# Which crystal fits? A target band gap among crystals that contain selenium

We search 14 crystals that contain selenium for a band gap of 1.4 eV, within 0.1 eV. Each candidate needs its own calculation. These use LDA in FLEUR MaX-R8.1. These calculations start from structures relaxed with PBEsol. The mean atomic mass is already known for each candidate. The table lists it.

| candidate | structure | mean atomic mass (u) |
|---|---|---|
| MgZnCd2Se4 | P3m1 | 78.8 |
| NbCu3Se2S2 | Cmm2 | 63.2 |
| ZrHfSe4 | P2_1/c | 97.6 |
| BeCdSeS | R3m | 58.1 |
| Zn3HgSe4 | P-4m2 | 89.1 |
| SnSe | rock salt | 98.8 |
| GeSnTeSe | Pmm2 | 99.5 |
| Cd2HgTe2Se | I-4m2 | 126.6 |
| NbCu3Se3S | R3m | 69.1 |
| CdPbSeS | R3m | 107.7 |
| Pb3Te2Se | P-6m2 | 159.3 |
| GeBi2Te2Se2 | R-3m | 129.1 |
| PbSe | Cmcm | 143.1 |
| ZnSe | P6_3mc | 72.2 |

Earlier results for crystals that contain selenium show a trend. Those with a higher mean atomic mass mostly have a smaller band gap. We use this to choose the next candidate.

We begin with ZrHfSe4, which gives 0.0 eV. We are below the target. Next is BeCdSeS, with a lower mean atomic mass of 58.1 u. Its result is 1.7 eV. By a straight line through the last two results, we need a mean atomic mass of about 65.1 u. NbCu3Se2S2 has 63.2 u, the nearest value left. Its result is 1.4 eV. This is the crystal we were looking for. The search stops here.